**The strain along [001] under uniaxial stress at which Fe3Co4Pt (Cmmm) reaches a target volume per atom**

I looked for the strain along [001] under uniaxial stress at which the volume per atom of Fe3Co4Pt (Cmmm) reaches 12.24 Å³, within 0.01 Å³, by calculating it with MACE-MPA-0 in MACE 0.3.16. Only -2.4, -1.2, 0, +1.2 and +2.4 % can be used as settings.

The first run, at -1.2 %, gives 12.18 Å³. At this point the result was too low. It is known that stretching a crystal usually gives it more volume, so the next run used 0 % and gave 12.21 Å³. Drawing a straight line through the two most recent results puts the target at roughly +1.2 %. The nearest setting I can use is +1.2 %. It gives 12.24 Å³. That is close enough to the target of 12.24 Å³, and no further runs were needed.